The aim is to determine at which share of Li replaced by Cu the gap between filled and empty levels of LiNbO3 (R3c) reaches 3.106 eV, within 0.500 eV. This is addressed with calculations at the r2SCAN level in the unnamed plane-wave code. Calculations are available only at 0, 7.14, 12.5 and 25 %.

Starting at 25 %, the calculation gives 1.393 eV. A value that is too low at the very edge of the range leaves only one direction open. Accordingly, 7.14 % is tried next, with a result of 1.655 eV. The direction of the last step was correct, but its size was not sufficient. A run further on, at 0 %, yields 4.002 eV. The results for 0 % and 7.14 %, two neighbouring settings, enclose the target of 3.106 eV, and no setting between them is available. Neither result is within the tolerance. The closer one is 0 %, with 4.002 eV, and a straight-line estimate reaches the target at about 2.7 %.